Finding the strain along [0001] under uniaxial stress that gives CdS (wurtzite) a target uniaxial stress

The question is which strain along [0001] under uniaxial stress brings the uniaxial stress of CdS (wurtzite) to −1.034 GPa within 0.100 GPa. I calculate this with SCAN in GPAW 26.7.0. The available settings are -2, -1, +1 and +2 %, and I have no runs between them.

Starting at −2 %, I get −1.283 GPa.

The last result was too low. Since more stretching needs more tensile stress, the target lies toward −1 %, and that run gave −0.656 GPa.

None of the available settings gives a result within the tolerance. The target of −1.034 GPa sits between the values for −2 % and −1 %, which are neighbours. Of the two, −2 % is closer, at −1.283 GPa. Drawing a straight line between them, I estimate the target at about −1.6 %.